Among 10 crystals that contain hafnium, we searched for one with an effective hole mass of 1.0 mₑ to within 0.1 mₑ. Each candidate was calculated in turn with TASK as implemented in GPAW. The geometries come from an earlier relaxation with r2SCAN. For each candidate, the band gap has been calculated previously. The values are collected below.

| candidate | band gap (eV) |
|---|---|
| HfSi2PbO8 (Imm2) | 2.493 |
| HfRuTe (half-Heusler) | 0.863 |
| HfSiO4 (P2_1/c) | 4.553 |
| Ba2HfTiO6 (Fm-3m) | 3.312 |
| HfTiPt2S8 (C2/m) | 0.701 |
| MgHfCdGeO6 (R3) | 4.695 |
| HfTiSi2S8 (I-4m2) | 1.319 |
| HfGeO4 (Cmmm) | 2.982 |
| Zr2HfSiO8 (Immm) | 3.976 |
| HfZnN2 (R-3m) | 2.368 |

In earlier results for crystals that contain hafnium, crystals whose band gap is larger mostly have a larger effective hole mass. We rely on this trend when selecting candidates. The first candidate was HfSiO4, with an effective hole mass of 1.5 mₑ. With the result above the target, we turned to Ba2HfTiO6, whose band gap of 3.312 eV is smaller. It yielded 1.2 mₑ. A linear estimate based on the last two results points to a band gap of about 2.485 eV. The next candidate was therefore HfSi2PbO8, at 2.493 eV, which gave 1.6 mₑ. The result for HfSi2PbO8 moved away from the target, against the rule of thumb. So the band gap is not all that counts. Since the value was above the target, we chose a crystal with a smaller band gap. The choice was HfRuTe, at 0.863 eV, which gave 0.3 mₑ. A linear estimate from the last two results places the target near a band gap of 1.741 eV. The closest remaining candidate is HfTiSi2S8 (1.319 eV), which gave 1.0 mₑ. It is therefore the crystal that was looked for. The search required five runs.